# Tuning the volume per atom of CaAs3 (C2/m) by share of As replaced by P

Runs with PET-OMAD-S in UPET 0.3.1 are used to pin down the share of As replaced by P at which the volume per atom of CaAs3 (C2/m) equals 21.22 Å³, to within 0.30 Å³. Runs can only be done at 0, 16.7, 66.7, 83.3 and 100 %. Nothing in between is available.

First run at 0 %: 22.24 Å³.
Value too high on the first run, at the limit of the range. With only one side left to try, 16.7 % is the obvious next step. It returns 21.77 Å³.
The value moved towards the target without reaching it, so we go further, to 66.7 %, and get 20.28 Å³.
Neither 16.7 % nor 66.7 % is close enough, although 21.22 Å³ lies between their results and no setting exists in between. The nearer of the two is 16.7 %, at 21.77 Å³. A linear estimate gives roughly 35 % for the target.

The runs above are tabulated here in the sequence they were done.

```json
[
  {"share replaced (%)": 0, "volume per atom (Å³)": 22.24},
  {"share replaced (%)": 16.7, "volume per atom (Å³)": 21.77},
  {"share replaced (%)": 66.7, "volume per atom (Å³)": 20.28}
]
```